### Tuning the density of ZrH (P4_2/mmc) through the pressure

The task was to set the pressure so that ZrH (P4_2/mmc) had a density of 5.93 g/cm³, within 0.03 g/cm³. Calculations with PBE in VASP 6.6.1 answered it. Runs were possible only at 0, 3, 6 and 12 GPa.

We started at 0 GPa. The result was 5.84 g/cm³. We had a value that was too low. The physics was clear: pressure raises the density. So 6 GPa came next. Its result was 6.13 g/cm³.

A straight line through the last two runs reached the target at about 1.9 GPa. The nearest available setting was 3 GPa. It gave 5.99 g/cm³. We stopped here. The neighbours 0 GPa and 3 GPa gave results on either side of the target of 5.93 g/cm³, but both fell outside the tolerance. The closer was 3 GPa, at 5.99 g/cm³. Interpolating linearly between them gave roughly 1.8 GPa.